Using PET-MAD-S 1.6 in UPET 0.3.1, I compute the mean nearest-neighbour distance of one candidate after another among 16 crystals that contain niobium until one is at 1.942 Å to within 0.030 Å. For each candidate I already have the mean atomic mass:

```
candidate          mean atomic mass (u)
ZrTiNb2Si4 (Pmmn)                 54.66
NbN (NiAs type)                   53.46
NbTe4 (P4/mcc)                   120.66
NbPd3 (I4/mmm)                   103.04
TaNbAg2O6 (R-3)                   58.56
TiNbAlC (R3m)                     44.94
Ta2NbWO8 (P-1)                    63.89
Hf2NbCN2 (Immm)                   81.65
Zr2HfNbO8 (Pmm2)                  48.49
Zr2Ti2NbN5 (C2/m)                 44.11
Hf2TaNbC4 (Cmmm)                  84.86
TiNbN2 (R3m)                      42.20
Nb3N2 (R-3m)                      61.35
Li2NbSbO6 (R3)                    32.45
Hf3Ta2NbC6 (C2/m)                 88.53
TaNbAsP (Imm2)                    94.94
```

From what I have seen before for crystals that contain niobium, the mean atomic mass and the mean nearest-neighbour distance tend to rise together. I pick candidates on that basis.

First run: Zr2Ti2NbN5, with a mean nearest-neighbour distance of 2.146 Å. To bring the value down I chose Li2NbSbO6, whose mean atomic mass of 32.45 u is lower. Its result is 1.960 Å. Good enough: this crystal meets the target, and it took two runs.